Among 15 sheets that contain titanium, one with an energy above the bulk of 0.363 J/m² within 0.009 J/m² is sought. MACE-MPA-0+D3(BJ) calculations in MACE, one candidate at a time. From previous calculations, the candidates have the following mean nearest-neighbour distances:

```
candidate            form  mean nearest-neighbour distance (Å)
TiSn2Se2S4   single layer                               2.5337
TiZnAs2S8    single layer                               2.2180
ZrTiSn2S8    single layer                               2.5016
Hf4TiSnS12   single layer                               2.5079
ZrTiI2N2     single layer                               2.3438
Zr2HfTiS8    single layer                               2.4432
Hf2TiS6          2 layers                               2.4744
Ti2Sn3S10        2 layers                               2.4865
ZrTiN2Cl2        2 layers                               2.2140
Ti2CO2           3 layers                               1.9061
ZrHf2Ti2S10  single layer                               2.4637
HfTiAs2Br2   single layer                               2.6100
TiSn2S6          2 layers                               2.5002
TiZnCl2O2        2 layers                               2.1011
HfTiS4       single layer                               2.4571
```

Among sheets that contain titanium, those with a larger mean nearest-neighbour distance have mostly had a higher energy above the bulk in earlier results, which guides the search.

Starting with TiSn2Se2S4: energy above the bulk 0.455 J/m².

The value is above the target, so the next candidate has a smaller mean nearest-neighbour distance. This is Zr2HfTiS8 (2.4432 Å), which gives 0.363 J/m².

Match found after two runs: this crystal meets 0.363 J/m² within tolerance.